Which of the crystals of space group C2/m has the wanted effective electron mass

The task is to find which of 12 crystals of space group C2/m has an effective electron mass of 0.12 mₑ, within 0.03 mₑ. The effective electron mass is calculated for one candidate at a time, with r2SCAN+D3(BJ) in GPAW.

Each candidate has already had its band gap calculated, and these earlier results are summarised below.

```
candidate,band gap (eV)
TeI,0.93
TeBr,0.96
GeAs,0.63
Cd3Bi2S2Cl8,3.03
PtSnS4,1.01
BiSbTe3,0.43
InCuCl4,0.91
Zn3Bi2S2Cl8,3.03
Hg3Bi2S2Cl8,3.42
InCuBr4,0.70
SnH4N2F2,3.81
ZrSn2S6,0.97
```

For crystals of space group C2/m, earlier results indicate that the band gap and the effective electron mass mostly rise together, with a larger band gap going with a larger effective electron mass. We let this guide the search.

TeI is calculated first, and its effective electron mass is 0.32 mₑ.

Since the result is above the target, we turn to a crystal with a smaller band gap, namely GeAs (0.63 eV). It gives 0.12 mₑ.

We have therefore found the crystal in question and can stop here.